Target: a density of 7.978 g/cm³ (tolerance 0.007 g/cm³) for GdRu2Si2 (I4/mmm), adjusted through the biaxial strain in the (001) plane. Method: MACE-MPA-0, MACE 0.3.16. Within this data set, the setting takes the values -0.5, 0, +0.5 and +1 % only.

The first run, at 0 %, gives 8.073 g/cm³.

Because stretching a crystal usually lowers its density and the present value is too high, setting +1 % was taken next. It gave 7.974 g/cm³. This value lies within the tolerance of the target, and the search stops here.